Among 11 crystals that contain oxygen, we look for one with a mean nearest-neighbour distance of 1.907 Å, to within 0.010 Å. Each candidate is calculated in turn, with LDA in the unnamed plane-wave code.

We start from the known mean atomic mass of each candidate:

```json
[
  {"candidate": "ZnBe5O6", "structure": "Cm", "mean atomic mass (u)": 17.20},
  {"candidate": "Ga2O3", "structure": "R-3c", "mean atomic mass (u)": 37.49},
  {"candidate": "YScO3", "structure": "R-3c", "mean atomic mass (u)": 36.37},
  {"candidate": "EuTiO3", "structure": "I4/mcm", "mean atomic mass (u)": 49.56},
  {"candidate": "MgHfAl2O6", "structure": "R32", "mean atomic mass (u)": 35.28},
  {"candidate": "MoSO6", "structure": "P42_12", "mean atomic mass (u)": 28.00},
  {"candidate": "Ta2O5", "structure": "Pmmn", "mean atomic mass (u)": 63.13},
  {"candidate": "Cs2TaNbO6", "structure": "P4/mmm", "mean atomic mass (u)": 63.57},
  {"candidate": "ZnO", "structure": "wurtzite", "mean atomic mass (u)": 40.69},
  {"candidate": "SrEuTi2O6", "structure": "I-42m", "mean atomic mass (u)": 43.13},
  {"candidate": "MnNi6O8", "structure": "Fm-3m", "mean atomic mass (u)": 35.67}
]
```

Earlier results give a guide for crystals that contain oxygen: when the mean atomic mass is higher, the mean nearest-neighbour distance is mostly larger as well. Starting with ZnBe5O6, we get 1.647 Å. Since the result is below the target, we pick ZnO, with a higher mean atomic mass of 40.69 u. Result: 1.944 Å. Going by a straight line through the last two points, a mean atomic mass of about 37.76 u should hit the target. The nearest candidate left is Ga2O3 (37.49 u), giving 1.911 Å. This crystal meets the target, and we stop after three runs.